At what biaxial strain in the (0001) plane does the volume per atom of MoS2 (P6_3/mmc) reach 17.97 Å³, to within 0.04 Å³? Calculations with MACE-MPA-0+D3(BJ) in MACE answer the question. Only certain settings are open to the calculations here, namely -1.6, -0.8, 0, +0.8 and +1.6 %.

The first run, at -0.8 %, gives 17.54 Å³. So far the value is too low. Since stretching a crystal usually gives it more volume, the next setting to try is 0 %, which gives 17.76 Å³. If the last two results are joined by a straight line, the target lies at about +0.76 %. The nearest setting available, +0.8 %, gives 17.97 Å³. That is within the tolerance, so the search stops here.